This search looks for the pressure at which the mean nearest-neighbour distance of K6ZnSe4 (P6_3mc) comes to 2.9027 Å, within 0.0030 Å. Each run uses PET-MAD-S 1.6 in UPET. Only the values 0, 0.5, 1 and 1.5 GPa can be sampled in the calculations.

The first run, at 0 GPa, gives 2.9413 Å.
The last value was too high. It is known that pressure usually brings the atoms closer together. This points to 0.5 GPa as the next setting. The run gave 2.9212 Å.
The last two runs, joined by a straight line, point to about 0.96 GPa. At 1 GPa, the nearest available setting, the result is 2.9024 Å.
The value is within the tolerance. No further runs are needed. The search took three runs.

For reference, every run is listed below in the order it was made.

| pressure (GPa) | mean nearest-neighbour distance (Å) |
|---|---|
| 0 | 2.9413 |
| 0.5 | 2.9212 |
| 1 | 2.9024 |